This page records a search for the pressure that gives Ta4PtSnC4 (P3m1) a mean nearest-neighbour distance of 2.1276 Å, within 0.0007 Å. All runs were made with PET-MAD-S 1.6 in UPET. Only the settings 0, 1.5, 3 and 4.5 GPa can be used for the runs.

The search is started at 0 GPa, where 2.1374 Å results. Because pressure usually brings the atoms closer together, a value that is too high indicates on which side the next setting should lie. The setting 1.5 GPa was taken and yielded 2.1327 Å.

About 3.1 GPa is obtained as a linear estimate from the last two runs. 3 GPa is the nearest setting available, and 2.1281 Å is found there. With this, the target of 2.1276 Å is met within the tolerance, and the search is ended.